Here is how I searched 14 crystals of space group Cmce for a density of 5.26 g/cm³, to within 0.20 g/cm³. Each candidate was calculated separately with PBEsol in GPAW.

For guidance I used the known mean atomic mass of each candidate, given in this table.

```
candidate  mean atomic mass (u)
NiGe2                     67.98
Cu3AgO2                   55.08
Y2WO6                     50.85
HgCl2                     90.50
Ag2Te                    114.45
Bi                       208.98
Ag2Se                     98.24
Ag2AuBi2                 166.13
CoGe2                     68.06
Ga                        69.72
WBi2O6                    77.53
MgHfO3                    50.16
LaSO                      62.32
CoSi2                     38.37
```

Earlier results for crystals of space group Cmce show that those with a higher mean atomic mass mostly have a higher density, so I used that to guide my choice.

For CoGe2, my first calculation, I got 8.04 g/cm³.

The result exceeded the target, and a candidate with a lower mean atomic mass was chosen, CoSi2 at 38.37 u. This gave 5.19 g/cm³.

So this one fits, and I did not need to look further.